To find which of 10 crystals of space group P6_3/mmc has a band gap of 0.753 eV within 0.100 eV, calculations with vdW-DF-C09 in SIESTA were carried out candidate by candidate. The following table gives the mean nearest-neighbour distance of the candidates, taken from earlier calculations.

```
candidate	mean nearest-neighbour distance (Å)
LiGaO2	1.85
Sn	2.84
AlCuS2	2.22
LiScO2	1.87
LiInO2	1.91
InS	2.55
LiAlO2	1.82
WSe2	2.56
TaS2	2.47
GaS	2.36
```

The selection was guided by earlier results for crystals of space group P6_3/mmc, in which a larger mean nearest-neighbour distance is mostly accompanied by a smaller band gap.

The first candidate is AlCuS2, whose band gap was calculated as 1.354 eV.

This result is too high, so a candidate with a larger mean nearest-neighbour distance was taken next: GaS, with a mean nearest-neighbour distance of 2.36 Å. It gave 1.513 eV.

The calculation for GaS contradicted the rule of thumb by moving away from the target. Other factors besides the mean nearest-neighbour distance are therefore involved, and the search was continued. As the value exceeded the target, InS, whose mean nearest-neighbour distance is larger at 2.55 Å, was calculated next and gave 0.725 eV.

With this, the sought crystal was found after three runs in total.